**Locating the strain along [100] under uniaxial stress at which V2MoO8 (Cmm2) reaches a set minimum direct gap**

For V2MoO8 (Cmm2), which strain along [100] under uniaxial stress brings the minimum direct gap to 1.28 eV, within 0.01 eV? Each trial is a PBEsol calculation in GPAW. The available settings are -1.5, -0.75, 0, +0.75 and +1.5 %. There are no runs at any other setting.

Starting point: -0.75 %, which gives 1.32 eV.

Too high, and one run alone gives no direction. At 0 % the result is 1.28 eV. That meets the target of 1.28 eV within the tolerance, which ends the search.